The question was which of 8 crystals that contain yttrium has a density of 5.3 g/cm³, within 0.1 g/cm³. The density had to be calculated with PBE in VASP for one candidate at a time.

The table below lists the mean atomic mass of each candidate, which was known beforehand:

| candidate | structure | mean atomic mass (u) |
|---|---|---|
| YScAl2N4 | Cmmm | 30.48 |
| BaCaYAsO6 | F-43m | 43.72 |
| Y2GaCd2As | Amm2 | 91.21 |
| LaLuY2N3F3 | Pm | 59.07 |
| Y2Al2GaInN6 | P1 | 41.70 |
| YBe2N2Cl | P-6m2 | 28.40 |
| YScAlInN4 | P2/m | 41.46 |
| YTaNbAlO8 | P2 | 43.14 |

Among crystals that contain yttrium, a higher mean atomic mass has mostly gone together with a higher density in earlier results, and this guided the search. Starting with YBe2N2Cl, I obtained a density of 4.0 g/cm³. As the value was too low, I moved to LaLuY2N3F3, whose mean atomic mass of 59.07 u is higher. It gave 6.2 g/cm³. From a linear estimate through the last two results, a mean atomic mass of about 46.52 u would be needed. The nearest candidate left was BaCaYAsO6, at 43.72 u, giving 5.3 g/cm³. At 5.3 g/cm³, BaCaYAsO6 meets the target of 5.3 g/cm³, and no further runs were needed after three runs.